### Tuning the thickness of a film with (010) faces to reach a chosen minimum direct gap for Zn2CdO3 (Imm2)

For Zn2CdO3 (Imm2), the question was which thickness of a film with (010) faces would bring the minimum direct gap to 1.28 eV, within 0.04 eV. Runs with PBEsol in CP2K were made to settle it. Runs could be carried out only at 5, 10, 15 and 20 Å, so the search was restricted to these settings.

At 10 Å, the first calculation gave 0.77 eV. The value was too low. Since one run could not tell us the direction, we tried 15 Å next and obtained 0.54 eV.

The direction had been wrong. A run at 5 Å, on the other side, gave 1.27 eV. This was within the tolerance of the target, and the search ended after three runs.

The following table summarises the runs in the order in which they were done.

```json
[
  {"thickness (Å)": 10, "minimum direct gap (eV)": 0.77},
  {"thickness (Å)": 15, "minimum direct gap (eV)": 0.54},
  {"thickness (Å)": 5, "minimum direct gap (eV)": 1.27}
]
```